# How the biaxial strain in the (0001) plane changes the strain normal to the plane of Hf2P (P-62m)

Which biaxial strain in the (0001) plane gives Hf2P (P-62m) a strain normal to the plane of 2.45 %? We accept any result within 0.30 %. To find out, we run r2SCAN calculations in GPAW 26.7.0. Keep in mind that only a few settings are available. They are -3, -1.5, +1.5 and +3 %.

We begin at -1.5 %. The first run gives 1.25 %. The current value is too low. Here the physics helps, since a crystal that is stretched in a plane usually gets thinner across it. The next setting is therefore -3 %. It gives 2.59 %. The target is reached at -3 %. The calculated value there is 2.59 %. We used two runs in total.